The task is to identify which of 12 crystals that contain potassium has a band gap of 2.554 eV, within 0.200 eV. The band gap is calculated with r2SCAN in GPAW, one candidate at a time. Prior to these calculations, all structures were relaxed with PBEsol.

The candidates are listed below together with their mean atomic mass, which is known beforehand.

| candidate | mean atomic mass (u) |
|---|---|
| K2Au3 (Immm) | 133.82 |
| KNaTe (half-Heusler) | 63.23 |
| K2TaCl6 (Fm-3m) | 52.43 |
| K3TeH (Pm-3m) | 49.18 |
| K2AgI3 (P-3m1) | 94.46 |
| KCdF3 (cubic perovskite) | 41.70 |
| K3Cr2CuO8 (P-3m1) | 29.49 |
| KLiTa2O6 (R3) | 50.39 |
| KAlAgF5 (Pmmm) | 33.62 |
| KNa3F4 (Pm-3m) | 23.01 |
| KLaZr2O6 (Amm2) | 45.64 |
| K3NaCr2O8 (P-3m1) | 26.59 |

The choice of candidates is guided by earlier results for crystals that contain potassium, in which a higher mean atomic mass mostly accompanies a smaller band gap.

1. The first calculation, for KLaZr2O6, gives 3.809 eV.
2. Since the result is too high, the search moves to a higher mean atomic mass. The candidate KNaTe, whose mean atomic mass is 63.23 u, gives 2.623 eV.

Accordingly, this is the crystal sought, and the search is concluded.